The target is a band gap of 3.06 eV for AlBN2 (P-4m2), to within 0.01 eV. Runs with LDA in SIESTA at different values of the biaxial strain in the (001) plane are used to locate it. The crystal structures used here had been relaxed beforehand with PBEsol. The available settings for this search are -1.5, -1, -0.5 and 0 %, so the answer has to be taken from these alone.

The first run, at 0 %, gives 2.98 eV.

Since the value from the first run is too low and that run already used the end of the range, every remaining candidate lies on one side. The next candidate, −1 %, gives 3.06 eV. The search is therefore complete after two runs.